### Target minimum direct gap of BaCd2P2 (P-3m1): search over the biaxial strain in the (0001) plane

At which biaxial strain in the (0001) plane does BaCd2P2 (P-3m1) reach a minimum direct gap of 1.59 eV, within 0.02 eV? This is answered with GLLB-SC calculations in GPAW. Structure relaxation had been done separately with PBE. Only the settings -0.8, 0, +0.8 and +1.6 % are available for calculation.

The search starts at 0 %, which gives 1.47 eV. The value lies too low. To find which way to go, the next run is at +1.6 %, and it gives 1.23 eV. Drawing a straight line through the last two runs gives about −0.80 %. At −0.8 %, the nearest available setting, the result is 1.59 eV. This result matches the target of 1.59 eV within the tolerance. The search ends here, after three runs.